Target: a band gap of 4.811 eV for Ta2O5 (Pbam), within 0.008 eV. Setting varied: biaxial strain in the (010) plane. Method: HSE06@PBE in GPAW. The structures used here come from an earlier relaxation with LDA. The data set covers -1.2, 0, +1.2 and +2.4 % and no other settings.

First run: at 0 %, 4.870 eV.

This is above the target, and the direction is not yet known. The next run is at +1.2 % and gives 4.816 eV. The target is met at +1.2 %, with 4.816 eV, after two runs.